Screening sheets that contain sulfur for a target electron affinity

In this exercise, we search 12 sheets that contain sulfur for one with an electron affinity of 4.628 eV, to within 0.060 eV. Each candidate is calculated separately with LDA in GPAW. The crystal structures had been relaxed with r2SCAN+D3(BJ) before these calculations. Earlier calculations give the band gap of each candidate, listed in the table below.

| candidate | form | band gap (eV) |
|---|---|---|
| Zr2Hf3S10 | 2 layers | 0.936 |
| ZrSeS | single layer | 0.678 |
| HfSnS4 | single layer | 0.212 |
| Hf3SeS5 | single layer | 0.971 |
| Bi2S3 | 3 layers | 0.633 |
| Hf2SnS6 | single layer | 0.967 |
| HfTiS4 | 2 layers | 0.380 |
| Hf2TiS6 | 2 layers | 0.485 |
| Cu2WS4 | single layer | 1.574 |
| ZnPS3 | single layer | 2.074 |
| Hf2TeSeS2 | single layer | 0.000 |
| ZrHf2Se4S2 | 2 layers | 0.578 |

Earlier results tell us something useful here: among sheets that contain sulfur, the electron affinity is mostly smaller when the band gap is larger. The choice of candidates follows this trend.

Our first run is for HfSnS4, which gives 6.514 eV. Since we are above the target, we move to a larger band gap and try Cu2WS4, with a band gap of 1.574 eV. This gives 4.315 eV. That is too low, so the next candidate should have a smaller band gap: Hf3SeS5, with 0.971 eV. It gives 5.390 eV. The search ends here without a hit. The rule that guided it, combined with what we computed, points to a band gap somewhere from 0.971 eV to 1.574 eV. There is no untried candidate in that interval, so we stop. For the record, the closest result was the one for Cu2WS4, at 4.315 eV.